Finding the pressure that gives BaZr3O6 (R32) a set density

Task: find the pressure at which the density of BaZr3O6 (R32) reaches 6.340 g/cm³ within 0.030 g/cm³, using LDA calculations in SIESTA 5.4.2. The available settings are 0, 5, 10 and 15 GPa, and no others.

The first run, at 5 GPa, gives 6.540 g/cm³. The current value is too high. As pressure raises the density, 0 GPa is the setting to try next. It gives 6.351 g/cm³. This is within the tolerance of the target, so the search ends.